Finding the share of In replaced by Ga that gives ScInN2 (P3m1) a chosen mean nearest-neighbour distance

At which share of In replaced by Ga does the mean nearest-neighbour distance of ScInN2 (P3m1) come to 2.03 Å, within 0.01 Å? The following runs with MACE-MPA-0 in MACE 0.3.16 settle this. The workflow can run calculations only at 0, 33.3, 66.7 and 100 %.

At 33.3 %, the first calculation gives 2.06 Å.

Since the result is too high and a single point says nothing about the direction, we add a run at 0 %, which gives 2.13 Å.

The last step went the wrong way, so the next run is at 66.7 %, on the other side. It gives 2.03 Å.

With that, the target is reached within the tolerance and the workflow stops.